For AlGaInN3 (P3m1), the question is what biaxial strain in the (0001) plane gives a band gap of 0.75 eV, within 0.01 eV. Runs at different settings were calculated in SIESTA 5.4.2 with PBE. For the relaxation of the crystal structures, PBEsol was used, a different method from the one behind these values. Calculations can only be carried out at the following settings: 0, +0.75, +1.5 and +2.25 %.

The value at 0 %, the first setting tried, is 0.65 eV. Since the first result was too low and it came from the setting at the very end of the range, the search had to move in the only direction left. This led to +0.75 %, which gave 0.71 eV. From the last two runs, a straight line would reach the target near +1.25 %. Since the nearest available setting is +1.5 %, the next run uses it and gives 0.75 eV. With this value inside the tolerance, the search is finished.

Below, the runs are shown together in one table, in the same order as they were carried out.

```
strain (%)  band gap (eV)
0                    0.65
0.75                 0.71
1.5                  0.75
```